For MgZn3O4 (Amm2), the aim is to locate the share of Zn replaced by Cd at which the lattice parameter c equals 9.941 Å within 0.040 Å. The runs below were done with SevenNet-l3i5 in SevenNet. For this question the available runs cover 0, 33.3, 66.7 and 100 % only.

The first run, at 0 %, gives 9.225 Å.

The opening run sat at the end of the available range and fell short of the target. Only one direction is left to try, so 33.3 % follows, with a result of 9.558 Å.

By a linear estimate from the last two runs, the target should lie near 72 %. Using the closest available setting, 66.7 %, gives 9.965 Å.

This result lies within the tolerance, and the search ends.

The runs described above are listed in the table below in the order in which they were made.

```
share replaced (%)  c (Å)
0                   9.225
33.3                9.558
66.7                9.965
```